At which biaxial strain in the (0001) plane does the density of states near the Fermi level of La2MgIn9 (P-3m1) reach 0.440 states/eV per atom, within 0.005 states/eV per atom? I answer this question with calculations using r2SCAN in the unnamed plane-wave code. Calculations are available only at the following settings: -3, -1.5, 0, +1.5 and +3 %.

The first run, at 0 %, gives 0.459 states/eV per atom. That is too high, but from one point alone I cannot tell which direction lowers it. I therefore tried −1.5 % and obtained 0.437 states/eV per atom. This lies within the tolerance of the target, so I end the search here, after two runs. If I interpolate between the runs, the value 0.440 states/eV per atom itself corresponds to about −1.30 %.